A survey of films that contain zirconium for a target ionisation energy

Which of 12 films that contain zirconium attains an ionisation energy of 6.953 eV, within a tolerance of 0.090 eV? Candidates are calculated in turn, at the PBEsol level in SIESTA 5.4.2.

Earlier calculations give the band gap of each candidate, as listed in the table below.

```
candidate	crystal structure	film	band gap (eV)
ZrHfSeO3(010)	–	10 Å, Se at the surface	1.9
ZrHfS4(010)	P2_1/c	6.3 Å	2.2
ZrPtSn2Te8(110)	–	11 Å, Zr at the surface	0.2
ZrHfSO3(010)	–	10 Å, S at the surface	2.3
ZrSiSO3(110)	–	9 Å, S at the surface	2.0
ZrO2(100)	P4_2/nmc	7.2 Å	3.4
ZrS2(010)	P2_1/c	9.5 Å	0.7
ZrSiO4(001)	I4_1/a	7.8 Å	4.1
BaSrZr2O6(100)	I-42m	11.6 Å	3.4
Ba2ZrS4(100)	I4/mmm	4.9 Å	1.7
ZrHfO4(100)	P2_1	10.1 Å	3.4
ZrSiSeO3(110)	–	9 Å, Se at the surface	1.2
```

For films that contain zirconium, previous results indicate that the ionisation energy tends to be higher when the band gap is larger. This tendency informs which candidate is tried.

Starting with ZrHfSeO3(010), one obtains an ionisation energy of 6.564 eV.

Being too low, the result points towards a larger band gap. The choice falls on ZrHfS4(010) (2.2 eV), which gives 6.582 eV.

As the result falls short of the target, the next candidate should have a larger band gap. ZrHfSO3(010), with 2.3 eV, yields 6.993 eV.

This crystal therefore meets the requirement, and the search is complete.